For TiO2 (P4_2/mnm), we search for the biaxial strain in the (110) plane that gives a maximum zone-centre phonon frequency without LO shift of 794.83 cm⁻¹, within 6.00 cm⁻¹, using LDA as implemented in VASP. We compute this quantity only at -3, -1.5, 0, +1.5 and +3 %.

At 0 %, the calculation yields 816.06 cm⁻¹. This lies above the target, and one point cannot show how the value changes, so a second run follows at -1.5 %. It gives 848.11 cm⁻¹. A linear estimate from the last two runs puts the target near +1.0 %, so we run at +1.5 %, the closest available setting, and obtain 792.29 cm⁻¹. This result lies within the tolerance, and the search ends.